Using HSE06 in the unnamed plane-wave code, we search for the share of O replaced by Br at which the gap between filled and empty levels of SiO2 (C2/c) lies within 0.300 eV of 7.448 eV. We are restricted to the settings 0, 2.78, 4.17 and 8.33 %, and no other runs can be performed.

We begin at 2.78 % and obtain 2.729 eV.
Because the value is too low and one point fixes no direction, we take a second point at 0 %, where we find 7.611 eV.
The result lies within the tolerance, and the search for 7.448 eV is complete after two runs.
To hit 7.448 eV exactly, interpolation between the runs suggests a setting of about 0.09 %.